### Crystals that contain silicon: a search on minimum direct gap

We look for a crystal among 12 crystals that contain silicon with a minimum direct gap of 5.797 eV. A deviation of up to 0.200 eV is accepted. Each candidate is calculated separately with the unnamed plane-wave code at the PBE0 level. The crystal structures were relaxed beforehand with r2SCAN. The mean atomic mass is already known for every candidate. It is listed below.

<table>
<tr><th>candidate</th><th>mean atomic mass (u)</th></tr>
<tr><td>Zr3SiO8 (Pmmm)</td><td>35.8</td></tr>
<tr><td>Si4Ge (C2/m)</td><td>37.0</td></tr>
<tr><td>CaZnSi2O6 (C2/c)</td><td>25.8</td></tr>
<tr><td>La2Ag2Si3O10 (I4/mmm)</td><td>43.4</td></tr>
<tr><td>Na2La2Si3O10 (I4/mmm)</td><td>33.4</td></tr>
<tr><td>HfTiSi2S8 (I-4m2)</td><td>44.9</td></tr>
<tr><td>Si4Sn (C2/m)</td><td>46.2</td></tr>
<tr><td>Zn2SiGeSb4 (I-4)</td><td>89.8</td></tr>
<tr><td>K2La2Si3O10 (I4/mmm)</td><td>35.3</td></tr>
<tr><td>Zn2SiGeP4 (I-4)</td><td>44.4</td></tr>
<tr><td>Zn2SiGeAs4 (I-4)</td><td>66.4</td></tr>
<tr><td>CaCdSi2O6 (C2/c)</td><td>30.5</td></tr>
</table>

Earlier results for crystals that contain silicon show a trend. Those with a higher mean atomic mass mostly have a smaller minimum direct gap. We use this to guide the choice.

For CaZnSi2O6, the first candidate, we get 7.097 eV. Since the value is too high, we look for a higher mean atomic mass. Zr3SiO8 has 35.8 u. It gives 3.595 eV. A linear estimate from the last two points suggests a mean atomic mass near 29.5 u. The closest remaining crystal is CaCdSi2O6, at 30.5 u. The result is 6.407 eV. From a linear estimate, the target sits at a mean atomic mass of about 31.6 u. Na2La2Si3O10 (33.4 u) is the closest candidate left. We get 6.102 eV. Above target. The next choice is K2La2Si3O10, with a higher mean atomic mass of 35.3 u. Its result is 5.827 eV. This crystal matches the target within the tolerance. The search is done.